Among 8 crystals of space group P-43m that contain oxygen, one is sought whose entropy at 298 K equals 24.72 J/(K·mol of atoms) within 0.50 J/(K·mol of atoms). The candidates are calculated one after the other with PBEsol in VASP.

For each candidate, the mean nearest-neighbour distance has already been calculated. The values are as follows.

| candidate | mean nearest-neighbour distance (Å) |
|---|---|
| Zn4TeO3 | 2.10 |
| Zn4Te3O | 2.28 |
| Zn4Se3O | 2.19 |
| Zn4SeO3 | 2.06 |
| Zn4SO3 | 2.04 |
| Mg3ZnO4 | 1.97 |
| MgZn3O4 | 1.97 |
| Zn4S3O | 2.14 |

Since earlier results for crystals of space group P-43m that contain oxygen show that a larger mean nearest-neighbour distance mostly accompanies a higher entropy at 298 K, this relation serves as a guide in choosing among the candidates. The first crystal calculated is Zn4S3O, with a result of 28.03 J/(K·mol of atoms). The result lies above the target. The next choice is therefore Zn4TeO3, whose mean nearest-neighbour distance of 2.10 Å is smaller. Its result is 29.33 J/(K·mol of atoms). The rule of thumb fails for Zn4TeO3, whose result moved away from the target. The mean nearest-neighbour distance is thus not decisive on its own, and further candidates are calculated. As the value exceeds the target, the next candidate should have a smaller mean nearest-neighbour distance. This is Zn4SO3, at 2.04 Å, which gives 24.64 J/(K·mol of atoms). The search is thus complete: this crystal meets the requirement within the tolerance.